Which of 9 films that contain sulfur has an electron affinity of 2.94 eV, within 0.05 eV? To answer this, the electron affinity was calculated for one candidate at a time with HSE06 in VASP 6.6.1. Before these calculations, the structures had been relaxed with PBEsol. Earlier calculations provide the band gap of each candidate, as given in the table below.

| candidate | crystal structure | film | band gap (eV) |
|---|---|---|---|
| Si2P2S(010) | Cmc2_1 | 12.5 Å | 1.9 |
| In2CS(11-20) | P3m1 | 7.6 Å | 1.2 |
| PbS(110) | rock salt | 14.6 Å | 0.4 |
| Mg4TeSeS2(11-20) | P3m1 | 10.5 Å | 3.2 |
| Hg2SeS(11-20) | P3m1 | 4.3 Å | 2.3 |
| Zn3CdHgS5(11-20) | R3m | 3.9 Å | 3.2 |
| TiSnS4(110) | Imma | 7.5 Å | 1.4 |
| ZnS(11-20) | wurtzite | 7.6 Å | 4.0 |
| Si3SO5(110) | – | 11 Å, S at the surface | 4.3 |

Since, for films that contain sulfur, a larger band gap has mostly been found together with a smaller electron affinity, this trend served as a guide for the choice. First in line is Si2P2S(010), yielding 4.08 eV. As the value is above the target, ZnS(11-20) is chosen next for its larger band gap of 4.0 eV, and it gives 2.93 eV. This crystal is therefore the one sought, and the search ends here.